Which of 11 point defects in crystals that contain nickel reaches a maximum gap near the Fermi level of 0.41 eV within 0.04 eV? We answer this by calculating each candidate in turn with PBE in VASP 6.6.1.

From earlier calculations, the distance to the site's neighbours of each candidate is known:

| candidate | crystal structure | defect | mean distance to neighbours (Å) |
|---|---|---|---|
| Ti2CdNiO6 | R3 | Ag-doped, cell of 40 atoms | 2.337 |
| NiO | R-3m | Cu-doped, cell of 28 atoms | 2.150 |
| HfNiSi | I-4m2 | Ga-doped, −0.75% biaxial strain in the (001) plane, cell of 24 atoms | 2.545 |
| Ni3TeO6 | R3 | Fe-doped, cell of 40 atoms | 2.089 |
| K2NiAs2 | C2/c | Cu-doped, cell of 30 atoms | 2.490 |
| K2NiF4 | I4/mmm | Mg-doped, cell of 28 atoms | 2.015 |
| ScNiSb | half-Heusler | Si-doped, cell of 24 atoms | 2.558 |
| MnNiCl4 | Cmmm | Li-doped, cell of 24 atoms | 2.540 |
| NiWO4 | P2/c | Cr-doped, cell of 24 atoms | 2.003 |
| AlNi2SbO6 | R3 | Zn-doped, cell of 40 atoms | 2.113 |
| HfTiNi2Sn2 | Pmn2_1 | Bi-doped, cell of 24 atoms | 2.905 |

The search draws on earlier results for point defects in crystals that contain nickel, in which the maximum gap near the Fermi level is mostly smaller where the distance to the site's neighbours is larger.

The first candidate is Cr-doped NiWO4, and its maximum gap near the Fermi level comes out as 0.62 eV. Too high. The next candidate, Zn-doped AlNi2SbO6, has a larger distance to the site's neighbours (2.113 Å) and yields 0.84 eV. The rule of thumb fails for Zn-doped AlNi2SbO6, whose result moves away from the target, showing that the distance to the site's neighbours does not settle everything. The search proceeds. Since the value lies above the target, we choose a larger distance to the site's neighbours and calculate Ag-doped Ti2CdNiO6 (2.337 Å), which gives 1.16 eV. Contrary to the rule of thumb, Ag-doped Ti2CdNiO6 takes the value further from the target. The distance to the site's neighbours alone does not decide the outcome, and we continue. Since the value lies above the target, we choose a larger distance to the site's neighbours and calculate Bi-doped HfTiNi2Sn2 (2.905 Å), which gives 0.40 eV. This crystal meets 0.41 eV, and the search concludes.